We need the share of Y replaced by Al that brings the volume per atom of Y3InN4 (Pmmm) to 11.754 Å³, within 0.200 Å³. Runs are made with revPBE in SIESTA 5.4.2. Runs are possible at 0, 33.3, 66.7 and 100 % only.

First run, at 33.3 %: 13.099 Å³.

Too high, and one point cannot show the trend. Second run at 66.7 %: 11.793 Å³.

This is within the tolerance. The search ends after two runs.